The task is to find, among 15 gold-doped crystals, one with a change in volume per atom of 3.27 %, within 0.10 %. Candidates are calculated one after another with PET-OMat-S in UPET. The following table collects the distance to the site's neighbours of the candidates, as obtained in earlier calculations.

| candidate | crystal structure | defect | mean distance to neighbours (Å) |
|---|---|---|---|
| PtBi2 | P31m | Au-doped, cell of 27 atoms | 2.97 |
| Ga5Pd | I4/mcm | Au-doped, cell of 24 atoms | 2.78 |
| CoNi2RuSi8 | P4/mmm | Au-doped, cell of 24 atoms | 2.55 |
| LiZn3CdPt3 | P-4m2 | Au-doped, cell of 32 atoms | 2.80 |
| KPt2Se3 | R-3m | Au-doped, cell of 24 atoms | 2.65 |
| Al6Ag | R-3 | Au-doped, cell of 28 atoms | 2.87 |
| CoSi2 | fluorite | Au-doped, cell of 24 atoms | 2.52 |
| AlPtMo6 | Pm-3 | Au-doped, cell of 32 atoms | 2.82 |
| Al2CuO4 | spinel | Au-doped, cell of 28 atoms | 2.13 |
| Sr2AgPtAs2 | P-6m2 | Au-doped, cell of 24 atoms | 2.55 |
| ZnS | P6_3mc | Au-doped, cell of 32 atoms | 2.47 |
| MgPbSeS | R3m | Au-doped, cell of 28 atoms | 2.77 |
| NiPd | WC type | Au-doped, cell of 36 atoms | 2.75 |
| Al3CoCu | P3m1 | Au-doped, cell of 30 atoms | 2.67 |
| PtSb2 | Pa-3 | Au-doped, cell of 24 atoms | 2.80 |

The choice is guided by earlier results for gold-doped crystals, in which a larger distance to the site's neighbours mostly goes with a smaller change in volume per atom.

We start with Au-doped Al3CoCu, which gives 1.63 %. Because the last result is too low, the next choice is Au-doped ZnS, a crystal with a smaller distance to the site's neighbours (2.47 Å). It gives 1.03 %. The result for Au-doped ZnS moved away from the target, against the rule of thumb, so the distance to the site's neighbours is not the only factor. We continue the search. Because the last result is too low, the next choice is Au-doped Al2CuO4, a crystal with a smaller distance to the site's neighbours (2.13 Å). It gives 3.27 %. That is within the tolerance, so the search ends with this crystal.